# Finding the biaxial strain in the (001) plane that gives a target band gap for TaN (I4_1md)

Calculations with rev-vdW-DF2 in CP2K were used to find the biaxial strain in the (001) plane at which the band gap of TaN (I4_1md) is 0.708 eV, within 0.010 eV. The structures had been relaxed with r2SCAN beforehand. The setting can only take the values -2, -1, 0, +1 and +2 %.

The initial calculation at 0 % gives 0.614 eV. That is too low, and one run does not show which direction helps, so I ran +2 % as well: 0.712 eV. That is close enough to 0.708 eV to be within the tolerance, so no further runs are needed.